Volume per atom of GaSbP6 (R3m) as a function of biaxial strain in the (0001) plane

The task is to find the biaxial strain in the (0001) plane at which the volume per atom of GaSbP6 (R3m) reaches 18.491 Å³, within 0.030 Å³. PBEsol calculations in VASP provide the answer. We can run calculations only at -2, -1, 0, +1 and +2 %.

A first calculation at 0 % returns 18.716 Å³.

The current result is too high, and stretching a crystal usually gives it more volume. The search therefore tries −1 % next and obtains 18.603 Å³.

The straight line through the two latest runs hits the target at about −2.0 %. We take −2 %, the nearest setting, and obtain 18.499 Å³.

This lies within the tolerance around the target of 18.491 Å³, so the search stops after three runs.